### Which biaxial strain in the (001) plane brings Cr3Si (Pm-3n) to the desired volume per atom

I looked for the biaxial strain in the (001) plane at which Cr3Si (Pm-3n) has a volume per atom of 11.375 Å³, allowing 0.020 Å³ either way, using r2SCAN-L in VASP. Runs are possible only at the following settings: 0, +1, +2 and +3 %.

At 0 %, the first calculation gave 11.223 Å³. It is known that stretching a crystal usually gives it more volume. As the value was too low, the next run used +1 %, and the result was 11.385 Å³. As this is within the tolerance, no further runs were needed. The search took two runs in total.